Using r2SCAN+D4 in the unnamed plane-wave code, runs at several settings of biaxial strain in the (0001) plane are made until the band gap of AlGa3O6 (R3) lies within 0.020 eV of 4.123 eV. The setting must be one of -0.8, 0, +0.8 and +1.6 %, as no other runs are possible.

The first run, at +1.6 %, gives 3.974 eV.
Result of the first run: too low, at an extreme setting. That leaves the settings on one side only. Next: +0.8 %, which gives 4.136 eV.
The search therefore ends here, after two runs, with a result close enough to 4.123 eV.
By interpolation, the setting for exactly 4.123 eV is about +0.864 %.